The aim was to find, among 16 crystals that contain copper, a crystal with a mean nearest-neighbour distance of 2.113 Å within 0.030 Å. Calculations used PET-OMAD-S in UPET 0.3.1, one candidate after another. The table lists the mean atomic mass of each candidate, which was already known.

```
candidate	structure	mean atomic mass (u)
Cu2SiO3	Cmc2_1	33.86
CuAu3Sn4	C2/m	141.16
Sr2CuWO6	Fm-3m	51.86
Cu3PSe4	Pmn2_1	67.19
CuW	P4/mmm	123.69
SrCu2As2	I4/mmm	72.91
V3Cu	Cu3Au type	54.09
Cu2Ag	P-3m1	78.32
Ga2CuPSe2	I-4m2	65.32
GaInCu2O4	C2/m	46.95
Cu2Au	CdI2 type	108.02
Sc2Nb2CuAu	Cm	89.37
Sc4Cu2AsPSe4	C222	60.72
Ga2CuIr	Heusler	98.80
TiAlCuIr	F-43m	82.65
Mg2Cu2SnSb	P-4m2	69.36
```

The choice of candidates followed a trend from earlier results for crystals that contain copper. In these, the mean atomic mass and the mean nearest-neighbour distance mostly rise together.

The first calculation, for Cu3PSe4, gives 2.312 Å.

To lower the result, we chose GaInCu2O4, whose mean atomic mass is lower (46.95 u). This gives 1.891 Å.

The linear estimate for the mean atomic mass is 57.62 u. Among those left, Sc4Cu2AsPSe4 is closest, at 60.72 u. Its value is 2.480 Å.

A straight line through the last two results puts the target at a mean atomic mass of about 52.14 u. Of the remaining candidates, Sr2CuWO6 comes nearest (51.86 u). It gives 2.101 Å.

The result lies within the tolerance. This crystal is the one sought for a target of 2.113 Å, found after four runs.